The volume per atom of crystals that contain carbon and the search for a target value

Among 12 crystals that contain carbon, we looked for a volume per atom of 12.2 Å³, within 0.2 Å³. The volume per atom was computed with PBEsol in the unnamed code for one candidate at a time. The known mean atomic mass of every candidate is listed below.

```
candidate	structure	mean atomic mass (u)
ZnNi3C	Pm-3m	50.7
Nb4AlC3	P6_3/mmc	54.3
B13C2	R-3m	11.0
W2C	Pnnm	126.6
MgH8C2S2N2O4	P2_1/c	11.2
V2AsC	P6_3/mmc	47.2
SiC	P6_422	20.0
AlCr2C	P6_3/mmc	35.7
TiC2	Fddd	24.0
HfC2	I4/mmm	67.5
B4C	R-3m	11.1
ZnCo3C	Pm-3m	50.8
```

For crystals that contain carbon, earlier results show that the volume per atom is mostly larger where the mean atomic mass is higher. The search made use of this.

The first candidate is B4C. Its volume per atom is 7.3 Å³.

To raise the result, we chose W2C, whose mean atomic mass is higher (126.6 u). This gives 12.3 Å³.

Its value matches 12.2 Å³ within the tolerance, so this crystal is the one we looked for.